# Choosing the biaxial strain in the (100) plane that gives Cd4HgSe5 (I-4m2) a wanted mean nearest-neighbour distance

At which biaxial strain in the (100) plane does the mean nearest-neighbour distance of Cd4HgSe5 (I-4m2) come to 2.6985 Å, within 0.0006 Å? This is answered with calculations in the chgnet package, using CHGNet 0.3.0. The available settings are limited to 0, +1, +2 and +3 %.

The first run is at +2 %. It gives 2.6955 Å. At this point the value is too low. The relevant fact is that stretching a crystal usually moves its atoms apart. This points to +3 % as the next setting. The run gives 2.6987 Å. That meets the target of 2.6985 Å. No further runs are needed.